The task: find the biaxial strain in the (001) plane at which GeSnO4 (Cmmm) has a maximum zone-centre phonon frequency without LO shift of 905.92 cm⁻¹, within 5.00 cm⁻¹. We use rigid-ion Morse in LAMMPS for each run. Pick from -2, -1, 0, +1 and +2 %. Those are the only settings we can run.

Our first setting is 0 %. It gives 917.36 cm⁻¹. Too high. We do not yet know which way the setting should move. A second run at +2 % gives 872.47 cm⁻¹. One result at 0 % and one at +2 % bracket the target. So we go to +1 %, in between. It gives 894.33 cm⁻¹. The settings 0 % and +1 % are neighbours, and the target of 905.92 cm⁻¹ lies between their results. Neither result is within the tolerance, though. The closest is 0 %, with 917.36 cm⁻¹. A straight line between the two results reaches the target at about +0.5 %.